Among 14 crystals of space group I4/mmm, one with a density of states near the Fermi level of 0.38 states/eV per atom, within 0.04 states/eV per atom, is sought. Calculations with HISS in the unnamed plane-wave code are run one candidate at a time.

Earlier calculations report the mean nearest-neighbour distance for all candidates. The values are collected in the following table.

| candidate | mean nearest-neighbour distance (Å) |
|---|---|
| CuAu2 | 2.7148 |
| Ti3C2N | 2.1182 |
| VMo2 | 2.6478 |
| ZrNb2CN2 | 2.1821 |
| MgZr3 | 3.1391 |
| AgAu3 | 2.9038 |
| Sc2Al4FeGe2 | 2.5478 |
| TiNb2CN2 | 2.1014 |
| Hf3C2N | 2.2837 |
| TaNb6 | 2.8464 |
| LiPt8 | 2.6771 |
| AgPd3 | 2.7498 |
| Nb2V | 2.7043 |
| ZrPt8 | 2.7777 |

Among crystals of space group I4/mmm, a larger mean nearest-neighbour distance mostly goes with a higher density of states near the Fermi level. This follows from earlier results and guides the search.

For ZrPt8, the first candidate, the calculated density of states near the Fermi level is 0.67 states/eV per atom. This is too high, so the next candidate has a smaller mean nearest-neighbour distance: VMo2, with 2.6478 Å. It gives 0.35 states/eV per atom. The value fits the target within the tolerance. The search ends after two runs.